### Screening crystals of space group Fm-3m that contain chlorine for a target band gap

Using PBEsol in VASP 6.6.1, candidates from 9 crystals of space group Fm-3m that contain chlorine are calculated in turn to find a band gap of 1.316 eV, within 0.200 eV. Formation energy of each candidate, from earlier calculations:

| candidate | formation energy (eV/atom) |
|---|---|
| K2PbClF6 | −1.9083 |
| Cs2GePbCl6 | −1.4665 |
| Rb2NaYCl6 | −2.1421 |
| TiNbCl6 | −1.3117 |
| Cs2ReCl6 | −1.3859 |
| Rb2InAgCl6 | −1.3947 |
| Cs2YAgCl6 | −1.9030 |
| CaLi6Cl8 | −1.9608 |
| CdAg6Cl8 | −0.5603 |

The choice follows earlier results for crystals of space group Fm-3m that contain chlorine: those with a higher formation energy mostly have a smaller band gap.

1. Cs2ReCl6 is calculated first and gives 0.923 eV.
2. To raise the result, the next crystal has a lower formation energy: Cs2GePbCl6, at −1.4665 eV/atom. Its calculation gives 1.197 eV.

That matches the target of 1.316 eV within the tolerance. Search done after two runs.